To find the strain along [0001] under uniaxial stress at which TaNbCN (P3m1) has a mean nearest-neighbour distance of 2.231 Å (within 0.002 Å), I ran a series of r2SCAN calculations with VASP 6.6.1. We can run the calculation at -2.4, -1.2, 0, +1.2 and +2.4 % and at no other setting.

Starting at 0 %, the calculation yields 2.239 Å. At this point the result is too high. We know that stretching a crystal usually moves its atoms apart, so the search moves to -2.4 %, and that run gives 2.224 Å.

From a straight line through the last two runs, the target should be met at around -1.3 %. The closest setting is -1.2 %, and it gives 2.231 Å. That falls within the tolerance, so no further runs are needed.